The question is which of 10 crystals that contain vanadium has a minimum direct gap of 0.48 eV, within 0.07 eV. The minimum direct gap is calculated for one candidate at a time with r2SCAN+rVV10 in VASP. The atomic positions and cell shapes were taken from a prior PBE+D3(BJ) relaxation.

For each candidate, the known mean atomic mass is given in the following table.

| candidate | structure | mean atomic mass (u) |
|---|---|---|
| VAsO5 | Pmn2_1 | 29.41 |
| V2O5 | P-1 | 25.98 |
| LuVAs2Cl2 | Pm | 74.44 |
| LaVAs2Cl2 | Pm | 68.43 |
| YVBr2N2 | R3m | 54.61 |
| TaVMo2O11 | R3m | 39.99 |
| V2O5 | P2_1/m | 25.98 |
| TaVO5 | P2_1/m | 44.56 |
| ScVAs2Cl2 | Pm | 52.77 |
| TaVSe5 | Pm | 89.54 |

To choose the next candidate, it helps that for crystals that contain vanadium a higher mean atomic mass has mostly gone with a smaller minimum direct gap in earlier results. First up is V2O5 (P-1), and its minimum direct gap is 2.21 eV. The value is above the target. A crystal with a higher mean atomic mass is needed, so I took LuVAs2Cl2 (mean atomic mass of 74.44 u), and it gives 0.70 eV. That is too high, so the next candidate should have a higher mean atomic mass: TaVSe5, with 89.54 u. It gives 0.50 eV. With this result the crystal counts as a match for 0.48 eV, and no further candidates need to be checked.